Goal: find the share of S replaced by Se at which K2S (antifluorite) has a volume per atom of 32.9 Å³ within 0.2 Å³, using PET-OMAD-S calculations in UPET. Runs are possible only at 0, 25, 50, 75 and 100 %.

With 50 % as the starting point, the value is 34.8 Å³.

With the value above target and no direction yet known, a run at 0 % follows and yields 32.9 Å³.

The target of 32.9 Å³ is met within the tolerance, and the search is complete after two runs.